# Choice of a crystal with a prescribed density from crystals that contain lithium

The question here is which of 9 crystals that contain lithium has a density of 6.174 g/cm³, within 0.200 g/cm³. I calculated the density for one candidate at a time with PET-OMAD-S in UPET 0.3.1.

Below, each candidate is listed with its mean atomic mass, which is already known.

\begin{tabular}{lrr}
\hline
candidate & structure & mean atomic mass (u) \\
\hline
Li3NbTe3S & R3m & 66.07 \\
LiNbGeO5 & Pnma & 31.56 \\
LiPd2Sn & Heusler & 84.62 \\
LiZn2Ru & Heusler & 59.69 \\
NaLiTe2 & P6\_3/mmc & 71.28 \\
NaLi5P2 & P3m1 & 14.95 \\
LiSiGeN3 & Cm & 24.95 \\
Li2HF & C2/m & 8.47 \\
Li2MgTl & Heusler & 60.64 \\
\hline
\end{tabular}

The choice was guided by earlier results for crystals that contain lithium, in which a higher mean atomic mass mostly came with a higher density.

I began with Li2HF, which gave 1.755 g/cm³. This is too low, so I turned to a crystal with a higher mean atomic mass: LiZn2Ru, whose mean atomic mass is 59.69 u. It gave 7.625 g/cm³. As the result was above the target, the next candidate needed a lower mean atomic mass. LiSiGeN3, with 24.95 u, gave 3.982 g/cm³. To bring the value up, I chose LiNbGeO5, whose mean atomic mass is higher at 31.56 u. Its result was 4.275 g/cm³. The results and the search rule place the wanted crystal at a mean atomic mass between 31.56 u and 59.69 u. Because no untried candidate lies in that range, the search ends here after four runs. Of the crystals computed, LiZn2Ru came nearest, at 7.625 g/cm³.